Target: a strain normal to the plane of 2.1 % for MgSiAs2 (I-42d), tolerance 0.4 %. Variable: biaxial strain in the (001) plane. Calculations: r2SCAN in the unnamed code. Only the settings -3, -1.5, +1.5 and +3 % can be run.

Starting at +3 %, the calculation gives -4.5 %.

Status: too low. Because a crystal that is stretched in a plane usually gets thinner across it, the search moves to +1.5 %, which yields -2.2 %.

Drawing a straight line through the last two points puts the target near -1.3 %. The run at -1.5 %, the closest available setting, gives 2.0 %.

This satisfies the tolerance, so no further runs are needed. Total: three runs.